This search goes through 11 crystals that contain gallium, calculating the band gap of each in turn with WC in FLEUR MaX-R8.1, until one reaches 1.0 eV within 0.1 eV. Geometries come from an earlier relaxation with r2SCAN.

Listed below: the known mean atomic mass of all candidates.

```
candidate     structure  mean atomic mass (u)
Sc4GaN5            R-3m                 31.96
GaAl3N4            P3m1                 25.84
AlGa3P4           P-43m                 45.01
ScGa2In3N6         C2/m                 51.08
AlGa2Co3         P4/mmm                 57.20
GaSi              I-4m2                 48.90
Ga3B2N5           I-4m2                 30.08
GaSb        zinc blende                 95.74
GaInAu2S4           I-4                 88.34
GaCu6Sb            Pmm2                 71.59
ScGaN2             R-3m                 35.67
```

For crystals that contain gallium, a higher mean atomic mass has mostly gone with a smaller band gap in earlier results. The choice is guided by that.

First up: GaCu6Sb, with a band gap of 0.0 eV.

With the value too low, ScGa2In3N6 is tried next for its lower mean atomic mass of 51.08 u. Result: 1.0 eV.

This crystal is the one sought, matching 1.0 eV. The search ends after two runs.